Goal: a Fermi velocity of 5.3 ×10⁵ m/s, with a tolerance of 0.3 ×10⁵ m/s. Candidates: 11 crystals that contain indium. Method: OFR2 in VASP 6.6.1, one crystal per run. Known in advance, the mean atomic mass of each candidate is listed below:

```
candidate	structure	mean atomic mass (u)
InSb	C2/m	118
Mg2InN	R-3m	44
InCuSn	half-Heusler	99
InAg2Au	P4/mmm	132
MnInCo2	Heusler	72
InN	WC type	64
InCd2N	R-3m	88
InAuSn	half-Heusler	144
Zr2TiIn	P4/mmm	86
V2In	I4/mmm	72
InAuPd2	P4/mmm	131
```

The choice rests on earlier results for crystals that contain indium. There, the Fermi velocity is mostly higher where the mean atomic mass is higher.

The first candidate is InSb. Its Fermi velocity comes out as 11.3 ×10⁵ m/s.

To bring the value down, the next candidate has a lower mean atomic mass: MnInCo2 (72 u). It returns 2.2 ×10⁵ m/s.

Joining the last two results by a straight line points to a mean atomic mass of roughly 88 u. InCd2N lies nearest with 88 u and yields 5.1 ×10⁵ m/s.

With this result, the crystal sought is identified.